Among 8 crystals of space group C2/m, one is sought whose formation energy equals -0.40 eV/atom within 0.08 eV/atom. The candidates are calculated one after the other with PBEsol in Quantum ESPRESSO 7.5.

The following table gives the mean atomic mass of all candidates, as known beforehand.

| candidate | mean atomic mass (u) |
|---|---|
| Li2AlGaO4 | 21.82 |
| Zr3Ti2O10 | 35.29 |
| Sc3GaN4 | 32.58 |
| TaAl | 103.97 |
| KAg3Se2 | 86.77 |
| Zr4ZnPt | 104.23 |
| Y2ScAlGa4N8 | 40.04 |
| Ti2VCN2 | 31.12 |

Since earlier results for crystals of space group C2/m show that a higher mean atomic mass mostly accompanies a higher formation energy, this relation serves as a guide in choosing among the candidates.

The search begins with Ti2VCN2. Its formation energy is calculated to be -1.43 eV/atom. The result lies below the target. The next choice is therefore KAg3Se2, whose mean atomic mass of 86.77 u is higher. Its result is -0.40 eV/atom. This crystal is therefore the one sought, and the search ends.